# Selecting from sheets that contain oxygen by effective electron mass

For 11 sheets that contain oxygen, PBE+D3(BJ) calculations in Quantum ESPRESSO determine the effective electron mass one crystal at a time until one matches 0.57 mₑ within 0.03 mₑ. From earlier calculations, the band gap of every candidate is known:

\begin{tabular}{lrr}
\hline
candidate & form & band gap (eV) \\
\hline
InBrO & single layer & 2.366 \\
Ge2CO2 & 2 layers & 1.615 \\
PbO & 3 layers & 2.212 \\
Bi2S2O & single layer & 0.961 \\
MgH2O2 & 5 layers & 3.335 \\
Sb2IBrO2 & single layer & 1.236 \\
SrH4O3 & single layer & 4.390 \\
Tl2O & single layer & 0.964 \\
CaH2O2 & 2 layers & 3.732 \\
Mg4H2O5 & single layer & 2.613 \\
InClO & single layer & 2.690 \\
\hline
\end{tabular}

This trend holds for sheets that contain oxygen in earlier results: as the band gap gets larger, the effective electron mass mostly gets larger. It guides which candidate comes next.

The first candidate is PbO, with an effective electron mass of 0.32 mₑ.

The result falls short of the target. We pick MgH2O2, with a larger band gap of 3.335 eV, and obtain 0.85 mₑ.

A straight line through the last two results puts the target at a band gap of about 2.742 eV. Among the remaining candidates, InClO comes nearest (2.690 eV), and it gives 0.39 mₑ.

The search ends without a match. The results so far and the rule that guides the search indicate that the wanted crystal should have a band gap between 2.690 eV and 3.335 eV, but no untried candidate falls in that range. The closest result is that of InClO, at 0.39 mₑ.